To find the pressure that brings the Fermi velocity of AlSb (R-3m) to 14.469 ×10⁵ m/s (tolerance 0.060 ×10⁵ m/s), we ran a series of r2SCAN calculations in VASP. Within this study, runs can be made at 0, 2, 4 and 6 GPa and at no other setting.

Starting from 0 GPa, we obtain 14.041 ×10⁵ m/s. 4 GPa was tried next, because the first run, made at the end of the range of settings, gave a value that was too low and left candidates on one side only. It gave 14.918 ×10⁵ m/s. At 2 GPa, the setting closest to the linear estimate of 2.0 GPa, the result is 14.506 ×10⁵ m/s. Since this result is within the tolerance, no further runs were needed. In total, the search took three runs.